## A target minimum direct gap among crystals of space group P2_1/m

Goal: among 8 crystals of space group P2_1/m, find one whose minimum direct gap is 4.03 eV within 0.08 eV. Method: r2SCAN calculations in VASP, one candidate after another. Before these calculations, the structures had been relaxed with PBEsol, which is a different method. Below, the candidates are listed together with their mean atomic mass, which is known beforehand.

| candidate | mean atomic mass (u) |
|---|---|
| CaTeO3 | 43 |
| Ge2SiN4 | 33 |
| RbHO | 34 |
| SrTeO3 | 53 |
| PbTeO3 | 77 |
| BaTeO3 | 63 |
| Ge3P2N2 | 44 |
| Li2SiSnCO7 | 24 |

To decide which candidate to try, we use what is known about crystals of space group P2_1/m. Earlier results show that those with a higher mean atomic mass mostly have a smaller minimum direct gap. Candidate 1 is BaTeO3, with a calculated minimum direct gap of 3.00 eV. To raise the result, we choose a lower mean atomic mass. The candidate Ge3P2N2 (44 u) gives 1.16 eV. The result for Ge3P2N2 moved away from the target, against the rule of thumb. So the mean atomic mass does not decide everything. The search continues. To raise the result, we choose a lower mean atomic mass. The candidate Li2SiSnCO7 (24 u) gives 4.00 eV. This result is within the tolerance, so this is the crystal being sought.